The band gap of AlF3 (R-3c) should reach 9.906 eV, within 0.010 eV. The biaxial strain in the (0001) plane needed for this is found from HSE06@PBE calculations in GPAW 26.7.0. Before these calculations, the structures had been relaxed with PBEsol. Calculations are available only at the following settings: 0, +1, +2 and +3 %.

At 0 %, the first run yields 10.193 eV. A value that is too high at an extreme setting leaves one direction open. The search moves to +2 %, which gives 9.992 eV.

The last two runs, joined by a straight line, meet the target at about +2.9 %. The run at +3 %, the nearest available, gives 9.902 eV. With this value inside the tolerance, the search is complete after three runs.